**Identifying a crystal of suitable band gap among crystals that contain gallium**

The search covers 10 crystals that contain gallium and seeks a band gap of 1.59 eV, within 0.06 eV. The band gap of each candidate is calculated separately with PBE in Quantum ESPRESSO. The mean nearest-neighbour distance of the candidates, as obtained in earlier calculations, is summarised in the following table.

```
candidate,mean nearest-neighbour distance (Å)
TaGaSn2O6 (P4/mmm),2.119
Mn2GaAg4Si (R-3m),2.759
AlGaIn2Se6 (P-6m2),2.605
Sc2GaN3 (I4/mmm),2.172
GaB3As4 (P-43m),2.172
V2GaN (P6_3/mmc),2.175
AlGaCu2Se4 (P-3m1),2.350
ScGa5N6 (P3m1),1.984
GaIn4As3P2 (Imm2),2.585
LaMgGa (P-62m),3.031
```

Among crystals that contain gallium, a larger mean nearest-neighbour distance mostly goes with a smaller value of band gap, according to earlier results. The search makes use of this.

The search starts with AlGaCu2Se4, whose band gap comes out as 0.45 eV. The result lies below the target. The search therefore moves to ScGa5N6, whose mean nearest-neighbour distance is smaller at 1.984 Å, and obtains 1.89 eV. A straight line through the last two results places the target at a mean nearest-neighbour distance of about 2.060 Å. Of the remaining candidates, TaGaSn2O6 comes closest with 2.119 Å, and it gives 1.62 eV. This crystal matches the target 1.59 eV, so the search stops here after three runs.